### Choosing the pressure for a desired minimum direct gap in La2TeS2 (I4/mmm)

The minimum direct gap of La2TeS2 (I4/mmm) depends on the pressure, and the task is to find the setting at which it equals 0.80 eV within 0.02 eV. All calculations use PBEsol in VASP 6.6.1. Runs can be carried out only at 0, 2, 4 and 6 GPa, so the answer has to be found among these settings.

At 2 GPa, the first run gives a value of 0.99 eV. The value lies above the target. Since one run alone does not indicate the direction to take, a second calculation is done at 6 GPa, which gives 0.76 eV. With the target somewhere between the values at 2 GPa and 6 GPa, the search continues at 4 GPa, where the result is 0.87 eV. The search ends without a setting that meets the target of 0.80 eV. It lies between the results of 4 GPa and 6 GPa, two neighbouring settings, and neither is close enough. The nearer one is 6 GPa, which gives 0.76 eV. Joining the two results by a straight line, one would expect to reach the target at about 5.3 GPa.